Which of 11 films that contain phosphorus has an electron affinity of 3.51 eV, within 0.04 eV? I calculated the electron affinity for one candidate at a time, using WC in SIESTA 5.4.2. The geometries come from a prior relaxation with r2SCAN.

Previous calculations provide the band gap for all candidates, as follows:

```
candidate,crystal structure,film,band gap (eV)
Al3AsPN(11-20),P3m1,5.5 Å,0.615
In2AsP(11-20),R3m,8.5 Å,1.178
In3As2P(100),Imm2,8.5 Å,1.081
ZnIn4P4S(11-20),R3m,8.2 Å,1.403
Ga5As3P2(100),Imm2,3.9 Å,1.763
Al3GaIn2As3P3(010),Cm,6.1 Å,0.555
In5As4P(11-20),R3m,8.6 Å,1.018
ZnSnAsP(010),Cc,4.1 Å,1.052
K4HgP2(11-20),R-3m,14.0 Å,0.595
In3SbAsP(010),Cm,6.6 Å,0.464
In5Sb2AsP2(11-20),R3m,4.4 Å,1.562
```

Earlier results for films that contain phosphorus show that those with a larger band gap mostly have a smaller electron affinity. I used this to choose the candidates. In2AsP(11-20) comes first. The calculation gives 3.82 eV. Too high. I moved to a larger band gap with ZnIn4P4S(11-20) (1.403 eV), which gives 3.84 eV. Against the rule of thumb, ZnIn4P4S(11-20) moved the value away from the target. The band gap evidently does not decide alone. I continued from there. Since the value is too high, the next choice is In5Sb2AsP2(11-20), whose band gap is larger at 1.562 eV. The result is 3.51 eV. This crystal is the one being sought, so the search ends after three runs.